# Defect formation energy of lanthanum vacancies: search for a target value

This search looked among 12 lanthanum vacancies for one with a defect formation energy of 4.881 eV, within 0.400 eV, calculating one candidate after another with PBEsol in VASP. Each candidate's outward shift of the neighbours, known from previous calculations, is shown in the table below.

```
candidate	crystal structure	defect	mean outward shift of neighbours (Å)
LaAl2BiO6	I-42m	La vacancy, cell of 39 atoms	0.099
La5YO9	R3	La vacancy (site 3 of 3), cell of 29 atoms	0.158
LaSb	rock salt	La vacancy, cell of 31 atoms	0.021
LaCuSb2	P4/nmm	La vacancy, cell of 31 atoms	-0.071
LiLa4AuO8	Cmmm	La vacancy (site 2 of 2), cell of 27 atoms	0.121
LaRu2Si2	I4/mmm	La vacancy, cell of 24 atoms	-0.004
LaAs	rock salt	La vacancy, cell of 53 atoms	0.094
LaYO3	P3m1	La vacancy, +2% biaxial strain in the (0001) plane, cell of 29 atoms	0.314
LaScIr4	F-43m	La vacancy, cell of 23 atoms	-0.164
KLaC4	C2	La vacancy, cell of 23 atoms	0.024
LaP5	P2_1/m	La vacancy, cell of 35 atoms	-0.037
SrLa2P2Cl2	Cc	La vacancy (site 2 of 2), cell of 27 atoms	0.025
```

Among lanthanum vacancies, earlier results had shown that the defect formation energy was mostly higher where the outward shift of the neighbours was larger. The candidates were picked with this in mind.

First, the La vacancy in LaCuSb2 was calculated: 4.397 eV. This was too low, so a crystal with a larger outward shift of the neighbours came next: the La vacancy in LaP5, whose outward shift of the neighbours was -0.037 Å. It gave 5.117 eV. Its result matched 4.881 eV within the tolerance, which made it the crystal looked for.